Identifying a crystal with a prescribed transverse speed of sound among crystals that contain gallium

We searched among 11 crystals that contain gallium for one with a transverse speed of sound of 2.51 km/s, within 0.06 km/s, calculating the transverse speed of sound with PET-OMat-S in UPET 0.3.1 for one candidate at a time.

Earlier calculations provide the mean nearest-neighbour distance for each candidate, and these values are collected in the following table.

| candidate | structure | mean nearest-neighbour distance (Å) |
|---|---|---|
| Ga3SbAs2 | P3m1 | 2.5208 |
| NaLiGa8 | C2/m | 2.6887 |
| Ga3In4N7 | R3m | 2.0486 |
| Ga3Co2Ir | P4/mmm | 2.5283 |
| Ga2InBi2P | I-4m2 | 2.6649 |
| Al3Ga2Sb2As3 | Cm | 2.5242 |
| Al2GaInSb4 | Pm | 2.7144 |
| LaAlGa | P-6m2 | 2.8088 |
| AlGa5As5N | Pm | 2.3101 |
| Li2ScGaO4 | C2/m | 2.0635 |
| La2AlGaNi8 | P-6m2 | 2.5261 |

Since earlier results for crystals that contain gallium show that a lower transverse speed of sound is mostly found where the mean nearest-neighbour distance is larger, the search was directed accordingly. For the first candidate, NaLiGa8, we obtain a transverse speed of sound of 1.68 km/s. The value falls short of the target, and we therefore selected AlGa5As5N, whose mean nearest-neighbour distance of 2.3101 Å is smaller. Its calculation gives 2.89 km/s. As the value lies above the target, the search continued with Ga3SbAs2, which has a larger mean nearest-neighbour distance of 2.5208 Å and gives 2.53 km/s. The crystal thus meets the target of 2.51 km/s within the tolerance and is the one the search was aimed at.